The target is a mean nearest-neighbour distance of 2.021 Å for In6WO12 (R-3), within 0.001 Å, and the setting to find is the strain along [11-20] under uniaxial stress. The runs used r2SCAN in VASP. Settings other than -1, 0, +1 and +2 % cannot be run.

I started at 0 %, which gives 2.024 Å. The value so far is too high. Since stretching a crystal usually moves its atoms apart, the next run was −1 %, which gave 2.021 Å. This meets the target of 2.021 Å within the tolerance, and the search stops after two runs.